## Choosing the biaxial strain in the (010) plane that gives BaSn2PbS4 (C2/m) a target band gap

We search for the biaxial strain in the (010) plane that gives BaSn2PbS4 (C2/m) a band gap of 0.77 eV within 0.01 eV. The band gap is calculated with PBEsol in ABINIT. Only the settings 0, +0.5, +1 and +1.5 % are available for calculation.

Run 1 is at 0 % and gives 0.70 eV. A value that is too low at the end of the range leaves only one direction open. This was the case for the first run. The next run used +0.5 %. The calculation gave 0.77 eV. The target is met within the tolerance. The search ends with this run.